Finding the biaxial strain in its plane at which GeSe (single layer) reaches a given band gap

The task is to determine at which biaxial strain in its plane the band gap of GeSe (single layer) comes to 1.35 eV within 0.04 eV. Each run is an HSE06 calculation in VASP. The calculations were done on structures relaxed beforehand with a separate method, PBE. Runs are available only at -3, -1.5, 0, +1.5 and +3 %, and no intermediate settings may be used.

The first run, at -3 %, gives 1.02 eV. The first run sat at the very edge of the available settings, and its value came out too low. That leaves only one direction in which to move, so the next run uses -1.5 %. The result is 1.35 eV. Since this is close enough to the target of 1.35 eV, no further runs are needed.